Search over biaxial strain in the (100) plane for Ba2SrTi3O9 (P4mm): the minimum direct gap should come to 2.11 eV within 0.01 eV. Calculations: PBEsol, VASP 6.6.1. Only the settings -1.5, 0, +1.5 and +3 % are open for runs.

First run at 0 %: 2.22 eV. Too high. One run does not show which way to go, so a second run is made at +3 %: 2.33 eV. That went the wrong way. Trying -1.5 % instead gives 2.11 eV. That is near enough to 2.11 eV, so the search ends after three runs.